Calculations with LDA in VASP were used to determine at which biaxial strain in the (10-10) plane the mean nearest-neighbour distance of WMoN2 (P3m1) came to 1.972 Å, within 0.004 Å. Runs were possible at -3, -1.5, 0, +1.5 and +3 % and at no intermediate or further settings.

The first value obtained, at -1.5 %, was 1.953 Å. At this stage the result was too low. It is known that stretching a crystal usually moves its atoms apart, so the search moved to +1.5 %. There the value was 1.997 Å. A straight line through the last two runs reached the target at about -0.2 %. The nearest available setting was 0 %, which gave 1.972 Å. The result lay within the tolerance of the target, so the search for 1.972 Å was complete after three runs.